## Selection among crystals of 5 elements by band gap

Target: band gap = 0.477 eV ± 0.050 eV. Candidates: 10 crystals of 5 elements. Method: PBEsol in VASP, one candidate per run. For every candidate the mean atomic mass is available in advance:

| candidate | structure | mean atomic mass (u) |
|---|---|---|
| KLaZrRuO6 | F-43m | 46.63 |
| Ba4CoCuHg2O8 | I4/mmm | 75.06 |
| NaCaYCu2S4 | P-42m | 45.26 |
| Ge2SnPbSe2S2 | P1 | 86.65 |
| InGe2Sb3Te4Se4 | Cm | 103.69 |
| Zn2Cd3TeSeS3 | P1 | 77.07 |
| Sc2AlGaS5O | Cm | 36.29 |
| Ba2Sc4ZrTiO12 | Pm | 39.28 |
| Na2HgSnTe2S2 | Fmm2 | 85.58 |
| AlGa3SbAsP2 | Pmm2 | 61.85 |

The choice is guided by earlier results for crystals of 5 elements, in which a higher mean atomic mass was mostly accompanied by a smaller band gap. Starting with NaCaYCu2S4, the calculated band gap is 1.249 eV. The result exceeds the target. The next candidate has a higher mean atomic mass: AlGa3SbAsP2 (61.85 u), giving 0.478 eV. With this result the crystal matches the target of 0.477 eV within the tolerance, and the search stops.